To determine the share of Hf replaced by Zr at which HfN (rock salt) attains a longitudinal speed of sound of 7.5 km/s, within 0.1 km/s, a series of PET-OMAD-S calculations was carried out in UPET 0.3.1. Calculations are available only at 0, 25, 50, 75 and 100 %, so the search is confined to these settings.

A first run at 25 % produces 6.2 km/s. The value is too low, but the direction of the required change is not yet known. A calculation at 75 % gives 7.0 km/s. The last step went in the right direction but not far enough, so the next calculation is made further on, at 100 %. It gives 7.5 km/s. This lies within the tolerance, and the search ended there.